The target is a band gap of 1.82 eV within 0.10 eV. Candidates are 9 crystals with the cubic perovskite structure that contain oxygen, calculated successively with MS2 in VASP 6.6.1. The calculations use structures previously relaxed with PBEsol.

Already known for all candidates is the mean atomic mass, shown below.

```
candidate  mean atomic mass (u)
CaFeO3                    28.78
PbTiO3                    60.61
HfPbO3                    86.74
SrFeO3                    38.29
LaFeO3                    48.55
SiPbO3                    56.66
BaFeO3                    48.23
CaHfO3                    53.31
LaCrO3                    47.78
```

Guided by earlier results, in which crystals with the cubic perovskite structure that contain oxygen with a higher mean atomic mass mostly show a larger band gap, the search proceeds accordingly.

First, SrFeO3 is calculated: 0.00 eV. This is too low, so a crystal with a higher mean atomic mass follows: PbTiO3 (60.61 u), giving 1.84 eV. With this result, the crystal matching 1.82 eV is found.